### Matching a target in-plane Young's modulus within sheets that contain sulfur

Which of 11 sheets that contain sulfur has an in-plane Young's modulus of 67.3 N/m, within 2.0 N/m? The in-plane Young's modulus is calculated with PBEsol in CP2K 2026.2, one candidate at a time. The mean nearest-neighbour distance of each candidate is known from earlier calculations and is listed below.

```
candidate  mean nearest-neighbour distance (Å)
TiSeS                                    2.467
ZrSn2S6                                  2.592
SnS2                                     2.612
MoS2                                     2.399
ZrSeS                                    2.601
VS2                                      2.331
GeBi2S4                                  2.715
NbS2                                     2.475
TaS2                                     2.462
InS                                      2.531
PtS2                                     2.384
```

For sheets that contain sulfur, earlier results suggest that a larger mean nearest-neighbour distance usually comes with a lower in-plane Young's modulus, so the choice follows that trend.

1. We start with PtS2, which gives 87.4 N/m.
2. The value is too high. Moving to a larger mean nearest-neighbour distance, we calculate NbS2, whose mean nearest-neighbour distance is 2.475 Å, and obtain 93.6 N/m.
3. The result for NbS2 departs from the expected trend and takes the value away from the target, so the mean nearest-neighbour distance cannot be all that matters. The search continues. A candidate with a larger mean nearest-neighbour distance should bring the value down. The next one is ZrSeS, whose mean nearest-neighbour distance is 2.601 Å, and it gives 72.1 N/m.
4. A linear estimate places the target near a mean nearest-neighbour distance of 2.629 Å. The next candidate is SnS2 (2.612 Å), the closest of those remaining, with a result of 67.7 N/m.

Since this value is within the tolerance of the target, the crystal is the one sought, found after four runs.